## Picking one of the crystals that contain aluminium by its band gap

The question here is which of 12 crystals that contain aluminium has a band gap of 6.379 eV, within 0.200 eV, where the band gap is calculated with PBE in ABINIT one candidate at a time. For each candidate, the formation energy is known from earlier work, and the table below summarises it.

| candidate | structure | formation energy (eV/atom) |
|---|---|---|
| AlNiCu | P3m1 | -0.16 |
| AlGaBiN | Pmm2 | -0.07 |
| AlGa2AsPN | C222_1 | -0.43 |
| Hf2NbAl3C6 | C2 | -0.10 |
| Y2Sc2AlInN6 | C2 | -1.24 |
| RbAlO2 | Pna2_1 | -2.51 |
| LiAlSi2N4 | I-4 | -1.18 |
| TiAl2 | Fddd | -0.17 |
| Zn2Al3GaO8 | Cm | -2.22 |
| AlBN2 | R3m | -0.93 |
| AlB2N3 | I-4m2 | -0.99 |
| LiAlF4 | R-3m | -3.04 |

Since earlier results for crystals that contain aluminium show that those with a higher formation energy mostly have a smaller band gap, we let the formation energy guide which candidate comes next.

For RbAlO2, the first candidate, the calculation yields 3.757 eV. Below target. The next choice is LiAlF4, with a lower formation energy of -3.04 eV/atom. Its result is 6.398 eV. This crystal therefore fulfils the search, which ends after two runs.